# Crystals that contain gallium: looking for a chosen band gap

The aim is to find, among 15 crystals that contain gallium, one whose band gap is 1.05 eV to within 0.10 eV. Each candidate is calculated in turn with r2SCAN, using VASP 6.6.1. We took structures that had already been relaxed with PBEsol.

The following table gives the known mean atomic mass of each candidate.

| candidate | structure | mean atomic mass (u) |
|---|---|---|
| AlGaIn2Se6 | Cm | 80 |
| Ga2AsP | P-4m2 | 61 |
| ScNbGa2 | Pmm2 | 69 |
| Cr4GaSiC2 | P-6m2 | 41 |
| Ti2GaCuO6 | R3 | 32 |
| Ga5SbAs4 | I-4m2 | 77 |
| Ga4SbAs2P3 | R3m | 64 |
| Sc3AlGaBN6 | Cm | 27 |
| GaPt | P2_13 | 132 |
| Li2Ga2Se3S | Cm | 53 |
| AlGa3P2N2 | P3m1 | 41 |
| AlGaInAs3 | P3m1 | 73 |
| Ga3InBiAs3 | Amm2 | 95 |
| Al5GaN6 | P31m | 24 |
| AlGa5N6 | P3m1 | 38 |

Earlier results for crystals that contain gallium show that those with a higher mean atomic mass mostly have a smaller band gap, which helps choose where to look next.

First up is Li2Ga2Se3S, with a band gap of 0.23 eV. Too low a value calls for a lower mean atomic mass. The candidate Ti2GaCuO6, with 32 u, is calculated next and gives 1.08 eV. This is the crystal we were looking for, so the search stops here.